**Determination of the pressure that gives Si8SnC (R3m) a prescribed lattice parameter a**

The question considered here is at which pressure the lattice parameter a of Si8SnC (R3m) reaches 3.6647 Å, to within 0.0070 Å. It is answered by calculations with MACE-MPA-0 in MACE 0.3.16. The available settings are restricted to 0, 3, 6 and 9 GPa, and no intermediate values can be computed.

The first run, at 0 GPa, gives 3.7654 Å. The value obtained so far is too high. Since pressure usually shortens the lattice parameters, the next run is made at 6 GPa, which gives 3.6660 Å. This value lies within the tolerance, so no further runs are needed.